Which of 8 crystals with the cubic Laves structure has a maximum atomic spin moment of 1.16 μB, within 0.02 μB? We calculate the maximum atomic spin moment for one candidate at a time, with PBE in GPAW.

Past calculations have worked out the mean nearest-neighbour distance for each of these crystals. The table below collects them.

```json
[
  {"candidate": "YCo2", "mean nearest-neighbour distance (Å)": 2.684},
  {"candidate": "ZrMn2", "mean nearest-neighbour distance (Å)": 2.624},
  {"candidate": "TaCo2", "mean nearest-neighbour distance (Å)": 2.517},
  {"candidate": "LuCo2", "mean nearest-neighbour distance (Å)": 2.646},
  {"candidate": "ScCo2", "mean nearest-neighbour distance (Å)": 2.579},
  {"candidate": "HfCo2", "mean nearest-neighbour distance (Å)": 2.577},
  {"candidate": "Co2Mo", "mean nearest-neighbour distance (Å)": 2.480},
  {"candidate": "YFe2", "mean nearest-neighbour distance (Å)": 2.720}
]
```

For crystals with the cubic Laves structure, earlier results point one way. When the mean nearest-neighbour distance is larger, the maximum atomic spin moment is mostly larger too. That helps decide which candidate to try.

1. First up is ZrMn2, with a maximum atomic spin moment of 0.88 μB.
2. Too low. YCo2 has a larger mean nearest-neighbour distance, namely 2.684 Å, so it comes next. It gives 1.16 μB.

That matches the target of 1.16 μB. The search ends here, after two runs.